# Solution: tuning the maximum zone-centre vibration frequency of WSe2 (single layer) through the share of Se replaced by S

I want the share of Se replaced by S at which WSe2 (single layer) has a maximum zone-centre vibration frequency of 486 cm⁻¹, to within 1 cm⁻¹. To find it, I run Stillinger-Weber calculations in LAMMPS. Runs are only possible at 0, 33.3, 50, 83.3 and 100 %.

I start at 83.3 %, which gives 483 cm⁻¹. The value is below the target. To learn which direction raises it, I run a second point at 100 % and get 486 cm⁻¹. This is within the tolerance, so the search ends here after two runs.